Target: a band gap of 1.44 eV, within 0.06 eV, among 11 crystals of space group R-3m that contain nitrogen. Method: PBEsol in CP2K 2026.2, one candidate per run.

The volume per atom of each candidate is known from earlier calculations and is listed in the table below.

| candidate | volume per atom (Å³) |
|---|---|
| ZrTaV2N4 | 9.81 |
| ZnGeN2 | 9.76 |
| MgZrN2 | 11.60 |
| ZrTiN2 | 10.59 |
| HfTiN2 | 10.40 |
| MgHfN2 | 11.21 |
| TiWN2 | 9.61 |
| ScGaN2 | 10.37 |
| MgTiN2 | 9.85 |
| Nb2CN | 10.97 |
| Sr2IN | 26.71 |

For crystals of space group R-3m that contain nitrogen, earlier results suggest that the volume per atom and the band gap mostly rise together. Candidates with a larger volume per atom are therefore expected to have a larger band gap. The first candidate is HfTiN2, with a band gap of 0.00 eV. The value is too low. We move to a larger volume per atom and take Sr2IN (26.71 Å³), which gives 1.92 eV. The value is too high, so the search turns to a smaller volume per atom: MgHfN2, at 11.21 Å³, gives 1.49 eV. That is within the tolerance, so this is the crystal the search was meant to find.